We screen 14 crystals of space group R-3 for a band gap of 2.10 eV, with a tolerance of 0.20 eV. Each calculation uses SCAN in VASP and treats a single candidate. We used structures relaxed previously with PBEsol.

Each candidate is listed with its known mean atomic mass.

| candidate | mean atomic mass (u) |
|---|---|
| MgGeS3 | 39 |
| TiCdB2O6 | 28 |
| Li8SnO6 | 18 |
| ScAlO3 | 24 |
| TiHgB2O6 | 37 |
| Al3GaO6 | 25 |
| MgGeO3 | 29 |
| ZnSnO3 | 46 |
| AlCoO3 | 27 |
| AlInTe3 | 105 |
| Na2TaNbO6 | 42 |
| GaInO3 | 47 |
| In6WO12 | 56 |
| Ba2BiSbO6 | 70 |

Earlier results for crystals of space group R-3 show that a higher mean atomic mass mostly goes with a smaller band gap. This trend guides the choice of candidates. Our first candidate, AlCoO3, yields 2.57 eV. The value lies above the target, so we move to a higher mean atomic mass. TiHgB2O6 has 37 u and gives 2.56 eV. This exceeds the target. The next candidate has a higher mean atomic mass. We choose Na2TaNbO6, with 42 u, which yields 2.74 eV. The result for Na2TaNbO6 moved away from the target, against the rule of thumb. The mean atomic mass is therefore not the only factor. The search continues. Since the value is above the target, we try GaInO3, with a higher mean atomic mass of 47 u. This gives 2.34 eV. Since the value is above the target, we try In6WO12, with a higher mean atomic mass of 56 u. This gives 2.68 eV. Against the rule of thumb, In6WO12 increases the distance to the target. The mean atomic mass is thus not all that counts. Since the value is above the target, we try Ba2BiSbO6, with a higher mean atomic mass of 70 u. This gives 2.18 eV. With this result inside the tolerance, the search identifies this crystal and stops.